Question: which pressure gives Al4CuRh (P4/mmm) a lattice parameter c of 5.415 Å, to within 0.004 Å? Runs with Quantum ESPRESSO at the PBEsol level settle it. We can run at 0, 3, 6, 9 and 12 GPa and at no other setting.

A first calculation at 6 GPa yields 5.405 Å. The current value is too low. Pressure usually shortens the lattice parameters, so 3 GPa is the next choice, and it gives 5.423 Å. Between the neighbouring settings 3 GPa and 6 GPa the result passes 5.415 Å, but neither lies within tolerance. The best available is 3 GPa, giving 5.423 Å. A linear estimate places the target at about 4.3 GPa.